Which pressure yields the wanted lattice parameter c for Zr3TiO8 (I4/mmm)

Runs with PBE in the unnamed plane-wave code search for the pressure that brings the lattice parameter c of Zr3TiO8 (I4/mmm) to 10.0443 Å, within 0.0040 Å. The available settings are 0, 2, 4 and 6 GPa, and nothing in between can be run.

Run one: 0 GPa, giving 10.0976 Å. Because pressure usually shortens the lattice parameters, a value that is too high calls for a move toward 4 GPa. There the result is 10.0426 Å. That is within the tolerance of the target, so the search ends.